## Search among crystals that contain oxygen by bulk modulus

Which of 13 crystals that contain oxygen has a bulk modulus of 128.26 GPa, within 4.00 GPa? The bulk modulus is calculated for one candidate at a time with MACE-MPA-0 in MACE.

Listed below is the formation energy for each candidate, as found in earlier calculations.

<table>
<tr><th>candidate</th><th>formation energy (eV/atom)</th></tr>
<tr><td>SnPbBi2Cl2O4 (Amm2)</td><td>-1.43</td></tr>
<tr><td>AlGaIn2O4 (P312)</td><td>-1.86</td></tr>
<tr><td>Ba2NbRuO6 (P4/mmm)</td><td>-2.45</td></tr>
<tr><td>SiGePb2O8 (Cmm2)</td><td>-1.53</td></tr>
<tr><td>LiAgBi2O6 (R3)</td><td>-1.03</td></tr>
<tr><td>Sc2TaNbO8 (C222)</td><td>-3.26</td></tr>
<tr><td>Sr2ZrHfO6 (P4/m)</td><td>-3.46</td></tr>
<tr><td>Ba2GeSnO6 (P4/mmm)</td><td>-2.26</td></tr>
<tr><td>Ba3Sn2B6O16 (P-1)</td><td>-2.57</td></tr>
<tr><td>NaSrSn2O6 (Cmmm)</td><td>-1.90</td></tr>
<tr><td>YTaO4 (Cmmm)</td><td>-3.32</td></tr>
<tr><td>LaAl3O6 (R3)</td><td>-3.17</td></tr>
<tr><td>Ba2YNbO6 (P4/mmm)</td><td>-3.08</td></tr>
</table>

Earlier results for crystals that contain oxygen show that those with a higher formation energy mostly have a lower bulk modulus. This guides the choice of candidates.

For LiAgBi2O6, the first candidate, the result is 86.21 GPa. For AlGaIn2O4, chosen for its lower formation energy of -1.86 eV/atom after a result that was too low, the calculation gives 129.11 GPa. The target of 128.26 GPa is met within the tolerance by this crystal, and no further candidates are needed.